**Candidates for a given Debye temperature among crystals of space group I4mm**

Among 16 crystals of space group I4mm, a crystal with a Debye temperature of 123.41 K, within 20.00 K, is sought. Candidates are calculated one after the other with PET-OMat-S in UPET 0.3.1. The following table lists the volume per atom of the candidates, taken from earlier calculations.

| candidate | volume per atom (Å³) |
|---|---|
| Ti2V2Si4As3P | 14.940 |
| MnFeNi | 11.316 |
| VW2Si3Ge3 | 14.295 |
| SrNiGe3 | 19.489 |
| LaInRh2Bi | 23.581 |
| SrPtSn3 | 27.076 |
| AlNiPt | 13.214 |
| YSc2In2N5 | 12.851 |
| ZrHfTiN3 | 11.286 |
| Cs2SnICl5 | 37.394 |
| Zr3Hf2CN4 | 12.134 |
| HfTi3CrN5 | 9.998 |
| Hf2TiNb2C5 | 11.636 |
| Cu2AuPdSn2 | 17.957 |
| Al2NiAgRu | 13.924 |
| SrAg2BiP | 24.762 |

Among crystals of space group I4mm, a larger volume per atom has mostly been found together with a lower Debye temperature in earlier results. The choice of the next candidate is guided by this. A first calculation was made for AlNiPt, giving 327.11 K. Since the result was too high, SrNiGe3 was chosen next for its larger volume per atom of 19.489 Å³. A value of 293.59 K was obtained. The last result lies above the target, which points to a crystal with a larger volume per atom. SrPtSn3, at 27.076 Å³, produces 165.74 K. That is too high, so the next candidate should have a larger volume per atom: Cs2SnICl5, with a volume per atom of 37.394 Å³. It gives 111.19 K. Since this crystal meets the target, it is taken as the result of the search, which required four runs.